Calculations with PET-MAD-S 1.6+D3(BJ), performed in UPET, are used to determine the biaxial strain in the (0001) plane at which Sb2TeSeS (R3m) attains a mean nearest-neighbour distance of 2.854 Å, within 0.001 Å. Runs are restricted to the settings -2.25, -1.5, -0.75 and 0 %.

The first run, at 0 %, gives 2.873 Å. At this stage the result was too high. It is known that stretching a crystal usually moves its atoms apart. Accordingly, the search moved to -0.75 %, where the calculated value was 2.866 Å. The straight line through the two most recent points crosses the target at about -2.04 %. A run at -2.25 %, the nearest available setting, gives 2.854 Å. This satisfies the tolerance. In total the search comprised three runs.